I searched for the pressure that gave In2CdGeO6 (P-6m2) a volume per atom of 12.66 Å³ within 0.07 Å³, calculating each setting with PBE in VASP 6.6.1. I was limited to runs at 0, 5, 10 and 15 GPa, so no intermediate settings were tried.

Starting at 0 GPa, I got 13.72 Å³.

The result so far was too high, and pressure lowers the volume per atom. That pointed to 10 GPa as the next setting, which gave 12.67 Å³.

With that run inside the tolerance, the search was complete after two runs.